The question to be answered is at which biaxial strain in its plane the electron affinity of SnSe2 (single layer) reaches 5.15 eV, within 0.01 eV. It is answered by calculations with HSE06 in VASP. The geometries were taken from an earlier relaxation carried out with PBEsol. Only a limited set of settings is available for the calculations, namely 0, +1.5, +3 and +6 %.

The first run, at 0 %, gives 4.99 eV. A result that is too low was obtained at the extreme setting used first. Hence only the settings on the remaining side need be considered. With +1.5 %, the value 5.08 eV is found. A straight-line estimate from the last two runs gives approximately +2.7 %. The nearest possible setting, +3 %, is taken, and a value of 5.15 eV results. The required value, 5.15 eV, is reproduced within the tolerance, and the search is concluded.